We search 9 films with (110) faces for one with an electron affinity of 1.382 eV to within 0.200 eV, running PBEsol calculations in the unnamed code one candidate at a time. For each candidate, the band gap is known from earlier calculations and appears below.

```
candidate      crystal structure    film  band gap (eV)
In2Ge2O7(110)               C2/m   5.2 Å           1.71
HfNF(110)           half-Heusler  12.7 Å           3.18
Cs2SiF6(110)               Fm-3m   6.3 Å           6.52
AlAs(110)            zinc blende  18.1 Å           0.85
ZnMoO4(110)                 P2/c  10.8 Å           2.30
Mg3ZnO4(110)              P4/mmm   6.3 Å           2.34
GaAlAs2(110)               I-42d   6.0 Å           0.20
LiCl(110)              rock salt  14.3 Å           5.20
InCuSe2(110)               I-42d   4.1 Å           1.28
```

Among films with (110) faces, a larger band gap has mostly gone with a smaller electron affinity in earlier results, which helps us decide what to try. For GaAlAs2(110), the first candidate, we obtain 5.002 eV. We need to come down, so we try a larger band gap: LiCl(110) at 5.20 eV, which gives 1.490 eV. That matches the target of 1.382 eV, so this is the crystal we were looking for, found after two runs.